We sought the pressure at which NaYZr2O6 (Amm2) had a density of 4.64 g/cm³, within 0.01 g/cm³, and answered the question with PET-OMat-S in UPET. Only the settings 0, 1.5, 3 and 6 GPa were open to calculation.

A first run was made at 0 GPa. It gave 4.54 g/cm³. The current result was too low. As pressure raises the density, the setting was moved to 3 GPa, where the value came out at 4.65 g/cm³. It fell within the tolerance, so the search stopped at this point.